The target was a minimum direct gap of 1.87 eV for TaVMoO8 (Cm), with a tolerance of 0.01 eV, and the setting to find was the biaxial strain in the (100) plane. All runs used r2SCAN in GPAW 26.7.0. Only the settings -4.5, -3, -1.5 and 0 % were available for runs, so I could not check anything in between.

My first run was at 0 %. It gave 1.80 eV. The result from the first run, made at an end setting, was too low. Because no setting existed past that end, the search could only continue in one direction, and −1.5 % gave 1.86 eV. With that run inside the tolerance, the search was complete after two runs.